**Finding the biaxial strain in the (010) plane that gives LuScTaNbO8 (P2) a wanted band gap**

Calculations with PBEsol in VASP are used to determine the biaxial strain in the (010) plane at which the band gap of LuScTaNbO8 (P2) comes to 3.71 eV, within a tolerance of 0.02 eV. The settings available for the runs are limited to 0, +1.5, +3 and +4.5 %.

A first calculation at +3 % returns 3.43 eV. Because the value falls short of the target and one point alone does not reveal the trend, we add a run at 0 %, which yields 3.70 eV. Since this is within the tolerance, no further runs are needed, and the search ends after two runs.